Finding the biaxial strain in the (001) plane at which Si2GeO6 (C222) has the desired mean nearest-neighbour distance

At what biaxial strain in the (001) plane does the mean nearest-neighbour distance of Si2GeO6 (C222) reach 1.6278 Å, within 0.0005 Å? This is determined by calculations with PBEsol in Quantum ESPRESSO 7.5. Only the settings -2.4, -1.2, 0, +1.2 and +2.4 % are available for runs.

The initial run at 0 % gives a value of 1.6303 Å. It is known that stretching a crystal usually moves its atoms apart. With the current value too high, this points to −1.2 % as the next setting, which gives 1.6277 Å.

Since this is within the tolerance, the search is closed, having taken two runs in total. For exactly 1.6278 Å, interpolation between the runs gives a setting of about −1.15 %.